At which strain along [0001] under uniaxial stress does the uniaxial stress of MoSe2 (R3m) reach 0.38 GPa, within 0.09 GPa? Calculations with rev-vdW-DF2 in VASP 6.6.1 answer this. Runs are possible only at -2, -1, +1 and +2 %.

The search begins with a run at +2 %, which gives 0.72 GPa.

The current value is too high. The next setting follows from physics, because more stretching needs more tensile stress. We choose -1 %. It yields -0.47 GPa.

The last two runs, joined by a straight line, hit the target near +1.1 %. The closest available setting is +1 %, which gives 0.39 GPa.

The tolerance is met, so the search ends. It took three runs in total.